Searching films with (100) faces that contain sulfur for a target density of states near the Fermi level

Which of 12 films with (100) faces that contain sulfur reaches a density of states near the Fermi level of 0.721 states/eV per atom within 0.020 states/eV per atom? I address this with PBEsol calculations in VASP, one candidate after another. From earlier calculations, I have the following values of mean nearest-neighbour distance for the candidates.

| candidate | crystal structure | film | mean nearest-neighbour distance (Å) |
|---|---|---|---|
| CoSbS(100) | Pmn2_1 | 8.9 Å | 2.232 |
| Ir5S2O8(100) | – | 11 Å, S at the surface | 1.993 |
| Ru2SO3(100) | – | 9 Å, S at the surface | 1.970 |
| NbVS4(100) | Cmmm | 16.4 Å | 2.317 |
| Ru3W3S2O10(100) | – | 10 Å, S at the surface | 1.971 |
| WSO(100) | Cmmm | 10.4 Å | 2.076 |
| Ti2GaSeS2(100) | C2 | 3.5 Å | 2.440 |
| Ti3Nb3S2O10(100) | – | 10 Å, S at the surface | 2.005 |
| TlFeNiS2(100) | I-4m2 | 5.5 Å | 2.285 |
| Ru5S2O8(100) | – | 11 Å, S at the surface | 1.961 |
| W2SO3(100) | – | 10 Å, S at the surface | 1.999 |
| Ti3Se2S(100) | – | 10 Å, S at the surface | 2.429 |

In earlier results for films with (100) faces that contain sulfur, candidates with a larger mean nearest-neighbour distance mostly showed a higher density of states near the Fermi level. I choose the next candidate accordingly.

1. I start with Ru5S2O8(100), whose density of states near the Fermi level comes out as 0.542 states/eV per atom.
2. Too low. A crystal with a larger mean nearest-neighbour distance comes next, namely CoSbS(100) at 2.232 Å, which gives 0.694 states/eV per atom.
3. A straight line through the last two results puts the target at a mean nearest-neighbour distance of about 2.280 Å. Of the remaining candidates, TlFeNiS2(100) (2.285 Å) comes closest and gives 0.531 states/eV per atom.
4. The result for TlFeNiS2(100) moved away from the target, against the rule of thumb, so the mean nearest-neighbour distance is not all that matters. With the result below the target, I move to Ti2GaSeS2(100), whose mean nearest-neighbour distance of 2.440 Å is larger. The calculation gives 0.769 states/eV per atom.
5. A linear estimate from the last two points gives a mean nearest-neighbour distance of about 2.409 Å. I therefore calculate Ti3Se2S(100), with 2.429 Å the closest remaining, and get 0.806 states/eV per atom.
6. With Ti3Se2S(100), the value moved away from the target. Evidently the mean nearest-neighbour distance is not the only factor at play. With the result above the target, I move to NbVS4(100), whose mean nearest-neighbour distance of 2.317 Å is smaller. The calculation gives 0.731 states/eV per atom.

This crystal is the one sought, as its value is close enough to 0.721 states/eV per atom to meet the tolerance.